Adjustment of biaxial strain in the (0001) plane to reach a specified density for WMoTe2Se2 (P-6m2)

For WMoTe2Se2 (P-6m2), the biaxial strain in the (0001) plane yielding a density of 8.59 g/cm³ to within 0.01 g/cm³ is sought. MACE-MPA-0+D3(BJ) calculations with MACE are used for this purpose. Runs could be performed at -0.5, 0, +0.5 and +1 % only.

The search is started at -0.5 %, where 8.65 g/cm³ is obtained. The current value was too high. Given that stretching a crystal usually lowers its density, a run at +0.5 % was carried out, and 8.53 g/cm³ was found.

A straight line through the last two runs reaches the target at about 0.00 %. The nearest available setting, 0 %, gives 8.59 g/cm³. The result falls within the tolerance, and the search was terminated at this point.